Screening crystals that contain lead for a chosen minimum direct gap

Which of 13 crystals that contain lead has a minimum direct gap of 3.1 eV, within 0.1 eV? To answer this, the minimum direct gap was calculated one candidate at a time using WC in SIESTA.

The table below gives the formation energy for each candidate, taken from earlier calculations.

```
candidate   structure  formation energy (eV/atom)
Zr2HfPb3O9       Cmmm                       −2.60
Sr2TiPbO6       Fm-3m                       −2.61
Zr2TiPb3O9         Pm                       −2.57
Li2PbO2          C2/c                       −1.49
Zr2HfPb3O9         Pm                       −2.65
ZrSnPb2O6        Pmm2                       −2.03
BaHf2PbO6      P4/mmm                       −3.22
CsPbBr2Cl      P4/mmm                       −1.58
ZnPb3Se4         P3m1                       −0.37
Pb3TeSeS         P3m1                       −0.54
SrZrHfPbO6      F-43m                       −3.06
Zr2TiPb3O9       Cmmm                       −2.54
Ba2TiPbO6       Fm-3m                       −2.67
```

Earlier results for crystals that contain lead show that those with a higher formation energy mostly have a smaller minimum direct gap, and this trend was used to guide the choice of candidates.

1. The first calculation was done for Sr2TiPbO6, and the result is 1.7 eV.
2. Since the result is too low, I chose a crystal with a lower formation energy next, namely BaHf2PbO6 (−3.22 eV/atom), and it gives 3.5 eV.
3. From a linear estimate based on the last two results, the target lies at a formation energy of about −3.08 eV/atom. I therefore chose SrZrHfPbO6, the nearest remaining candidate with −3.06 eV/atom, which gives 3.1 eV.

As this falls within the allowed deviation from 3.1 eV, this crystal is the one that was sought, and the search stopped here.